The target is a band gap of 0.524 eV for CrGeTe3 (single layer), within 0.030 eV, and the variable to adjust is the biaxial strain in its plane. Each run was a calculation with PBE in Quantum ESPRESSO. The geometries come from an earlier relaxation with PBEsol. Because the available runs cover just -2.4, 0, +1.2 and +2.4 %, the question can only be answered to the resolution of these settings.

I started at 0 %, which gives 0.246 eV. The value is below the target, but with only one result the direction is unclear, so I tried +1.2 % next, which gives 0.399 eV. A linear estimate from the last two runs puts the target at roughly +2.2 %, so the next run was at +2.4 %, the closest setting available. It gives 0.539 eV. As this falls within the tolerance, no further runs were needed.